We look for a crystal among 13 crystals that contain oxygen with a minimum direct gap of 0.4 eV. A deviation of up to 0.1 eV is accepted. Each candidate is calculated separately with the unnamed plane-wave code at the r2SCAN level.

For each candidate, the formation energy is known from earlier calculations. The table lists these values.

```
candidate   structure  formation energy (eV/atom)
Ce3ZrO8          C2/m                      -3.682
KBiO2            R-3m                      -1.367
Si2SnO6          C222                      -2.459
SrO2           I4/mmm                      -2.091
Na6S5O           P31m                      -1.055
KAsO2            R-3m                      -1.042
ZrTiO4           Pnc2                      -3.512
MoSe3O12           P4                      -0.583
CaTiO3            R-3                      -3.403
Mg2GaIn3O8       R-3m                      -2.167
ZrTiPb2O6        I4/m                      -2.605
LaYV2O8           I-4                      -3.261
Sr3Nb2O8         R-3m                      -3.148
```

Among crystals that contain oxygen, a higher formation energy mostly goes with a smaller minimum direct gap. This comes from earlier results. It helps us pick the next candidate.

First up is Sr3Nb2O8, with a minimum direct gap of 5.0 eV. This is too high. So we pick a crystal with a higher formation energy: MoSe3O12, at -0.583 eV/atom. It gives 0.4 eV. The result is close enough to the target. So this crystal is the one we wanted.